### Finding a crystal among crystals of space group Amm2 that has the wanted band gap

This entry follows a search through 10 crystals of space group Amm2 for a band gap of 0.97 eV, within 0.20 eV. Each candidate is calculated in turn with r2SCAN+rVV10, using VASP. The structures used here come from an earlier relaxation with r2SCAN. The candidates and their known values of mean atomic mass are listed below.

```
candidate,mean atomic mass (u)
BaSrZr2O6,50.3
KHf2FeO6,54.8
MgZn2CdO4,41.4
Ga3InSb4,101.4
TaNb4N5,62.3
Ga2In6Te7S,109.6
Zr2HfSiO8,43.1
AgRu5WMo,111.6
Y3Mg3Ag2Hg,84.0
VWB2,64.1
```

Since earlier results for crystals of space group Amm2 show a higher mean atomic mass mostly going with a smaller band gap, the search follows that pattern when choosing candidates.

The first candidate is TaNb4N5, with a band gap of 0.00 eV.

Too low. We move to a lower mean atomic mass and try Zr2HfSiO8 (43.1 u), which gives 4.08 eV.

A linear estimate from the last two results points to a mean atomic mass of about 57.7 u. The closest remaining candidate is KHf2FeO6, at 54.8 u, and it gives 1.08 eV.

This crystal is the one we were after, and the search ends.